# Exercise: finding a wanted effective hole mass among crystals that contain zinc

The task is to find, among 13 crystals that contain zinc, a crystal with an effective hole mass of 0.40 mₑ, within 0.06 mₑ. The effective hole mass is computed for one candidate after another, using LDA in CP2K. The geometries used here come from an earlier relaxation with PBEsol.

Earlier calculations give the band gap of each candidate. The table below lists these values.

```
candidate,band gap (eV)
TiZnIn2N4 (P-6m2),0.34
ZnCr2O4 (I4_1/amd),1.12
Zn4SiGeO8 (P3m1),1.83
Mg7ZnCd2Te10 (Pm),1.42
MgZn5Te3S3 (P3m1),0.32
Mg2Zn3PbTe6 (P3m1),0.87
ZrTiZn2O6 (R3),2.63
Zn2GaPN4 (I-4),2.53
ZnSiO3 (Ibam),3.49
Zn4Cd2Hg2P4BrCl3 (Fmm2),1.18
Mg2Zn3SeS4 (R3m),1.51
MgZn6CdO8 (Cm),0.71
Sc2Zn2GaInO8 (Cm),1.71
```

We can use a trend found in earlier results for crystals that contain zinc. In these crystals, the effective hole mass is mostly larger where the band gap is larger. That guides our choice.

A first calculation for Mg7ZnCd2Te10 yields an effective hole mass of 0.32 mₑ.

Too low. Next comes Mg2Zn3SeS4, with a larger band gap of 1.51 eV. It yields 0.39 mₑ.

The tolerance is met. We have found the crystal after two runs.